Calculations with PBE in Quantum ESPRESSO 7.5 were used to find the biaxial strain in the (001) plane giving Ba4Ti5PbO15 (P4/mmm) a mean nearest-neighbour distance of 2.172 Å, within 0.001 Å. Runs were possible only at the following settings: 0, +0.75, +1.5 and +2.25 %.

The search began at 0 %, which gave 2.166 Å.

Because stretching a crystal usually moves its atoms apart and the value so far was too low, the setting +1.5 % was tried next. It gave 2.172 Å. The value lay within the tolerance, which ended the search.